## Finding the biaxial strain in its plane that gives VSe2 (single layer) a chosen film height

Our task concerns VSe2 (single layer). We look for the biaxial strain in its plane at which its film height is 3.23 Å, within 0.01 Å. The calculations use SevenNet-0 and run in SevenNet 0.13.0. Keep in mind that only a few settings are available. They are -1, 0, +1 and +2 %.

The first run is at 0 %. It gives 3.21 Å. We are too low. A single run cannot show the right direction. The second run, at −1 %, gives 3.24 Å.

That is what we wanted. The target of 3.23 Å is reached within the tolerance, and the search ends after two runs. We can also estimate the exact setting. Interpolating between the runs, exactly 3.23 Å is reached at about −0.67 %.